The target is an effective hole mass of 0.219 mₑ, with a tolerance of 0.030 mₑ, among 13 crystals of space group P3m1. Each candidate is calculated in turn with PBE in GPAW. The geometries come from an earlier relaxation with PBEsol.

Listed below is the band gap of the candidates, as found in earlier calculations.

| candidate | band gap (eV) |
|---|---|
| MgZn3O4 | 1.218 |
| TiSi3C4 | 1.103 |
| ZnPb3Se4 | 0.710 |
| Mg4SiSnO8 | 3.041 |
| Al3Ga3As4P2 | 1.110 |
| MgZn4CdO6 | 0.383 |
| Pb4TeSe2S | 0.934 |
| ScInB2N4 | 1.336 |
| Al5GaN6 | 3.557 |
| ZrSi3C4 | 0.539 |
| Cd3SnTeSe3 | 0.600 |
| Cd4Te3Se | 0.427 |
| Mg3ZnSe4 | 1.993 |

Within crystals of space group P3m1, earlier results point to a larger effective hole mass for those with a larger band gap, in most cases. This serves as a guide in the search.

For Pb4TeSe2S, the first candidate, the result is 0.627 mₑ. Since the value is above the target, a candidate with a smaller band gap is chosen: Cd4Te3Se, at 0.427 eV. Its result is 0.161 mₑ. A straight line through the last two results puts the target at a band gap of about 0.490 eV. Of the remaining candidates, ZrSi3C4 comes nearest (0.539 eV), and it gives 0.223 mₑ. The search ends here, since this crystal meets the target of 0.219 mₑ.